At which pressure does the change in volume per atom of Nb4CN3 (Pmm2) reach −2.8 %, within 0.1 %? We answered this with calculations using PET-OMat-S in UPET. Calculations are available only at 3, 6, 9 and 12 GPa, so the answer is limited to these settings.

We started at 12 GPa, which gives −3.6 %.

With the first run at an extreme setting giving too low a value, there was only one way to go, and 9 GPa was run next, giving −2.8 %. The result falls within the tolerance, so no further runs are needed. In total the search took two runs.